Using the unnamed code at the PBEsol level, we search for the pressure that brings the density of MgZnSi2N4 (Pc) to 4.123 g/cm³ within 0.020 g/cm³. Within this study, simulations are restricted to 0, 5, 10 and 20 GPa.

At 0 GPa, the initial calculation yields 4.010 g/cm³. At this stage the result is too low. It is known that pressure raises the density. The search therefore moves to 5 GPa, which yields 4.110 g/cm³. This value is within the tolerance, and the search stops here after two runs.